Finding the biaxial strain in its plane that gives BiSbS3 (single layer) a set film height

We want the biaxial strain in its plane at which the film height of BiSbS3 (single layer) reaches 6.444 Å, within 0.010 Å. LDA calculations in GPAW answer this. We restrict the search to the settings we can compute, which are -1.6, -0.8, 0, +0.8 and +1.6 %.

The first run, at 0 %, gives 6.498 Å.

The result lies too high. A single run cannot show the trend. We test +1.6 % and get 6.381 Å.

The last two runs give a linear estimate of about +0.74 %. We choose +0.8 %, the closest setting, and find 6.439 Å.

This lies within the tolerance of the target, so the search ends.